Calculations with PBEsol in the unnamed plane-wave code are used to find the shear strain between [1-100] and [11-20] at which BN (wurtzite) has a band gap of 4.87 eV, to within 0.01 eV. At settings other than 0, +1.12, +2.25 and +3.38 %, no runs could be done.

Starting at 0 % gives a value of 4.96 eV. With the first run at the limit of the range and its value too high, only the settings on the far side were left to try. +1.12 % came next and gave 4.92 eV.

A linear estimate from the last two runs puts the target at about +2.5 %, so the next run is at +2.25 %, the nearest setting available. It gives 4.87 eV. This meets the target within the tolerance, which ended the search.